The question is what biaxial strain in the (001) plane brings the mean nearest-neighbour distance of NbP (I4_1md) to 2.557 Å, give or take 0.001 Å. It is settled by PBE calculations in GPAW. The available settings are 0, +1, +2 and +3 %, and no others.

The search begins at 0 %, which gives 2.542 Å. So far the result is too low. It is known that stretching a crystal usually moves its atoms apart. The search therefore moves to +1 %, which gives 2.545 Å.

Closer, but not there yet. Going on to +2 % gives 2.550 Å. On a linear estimate the target lies at about +3.4 %. The nearest setting that can be used is +3 %. It gives 2.556 Å. This is close enough, and the search ends.